The aim was to find which of 9 crystals of space group I-42d that contain sulfur had an effective electron mass of 0.265 mₑ, within 0.010 mₑ. The effective electron mass was calculated for one candidate at a time with PBEsol in SIESTA 5.4.2.

Each candidate's minimum direct gap, known from previous calculations, is shown in the table below.

\begin{tabular}{lr}
\hline
candidate & minimum direct gap (eV) \\
\hline
KGaS2 & 2.6 \\
LiAlS2 & 3.3 \\
NaGaS2 & 2.6 \\
La2PbS4 & 2.1 \\
AlAuS2 & 1.0 \\
GaCuS2 & 1.0 \\
LiYS2 & 3.0 \\
SnS2 & 1.6 \\
LiGaS2 & 3.0 \\
\hline
\end{tabular}

Among crystals of space group I-42d that contain sulfur, earlier results had shown that the effective electron mass was mostly larger where the minimum direct gap was larger. The candidates were picked with this in mind.

The calculation for GaCuS2, taken first, gave 0.146 mₑ. This was too low, so a crystal with a larger minimum direct gap came next: SnS2, whose minimum direct gap was 1.6 eV. It gave 0.271 mₑ. Its result matched 0.265 mₑ within the tolerance, which made it the crystal looked for.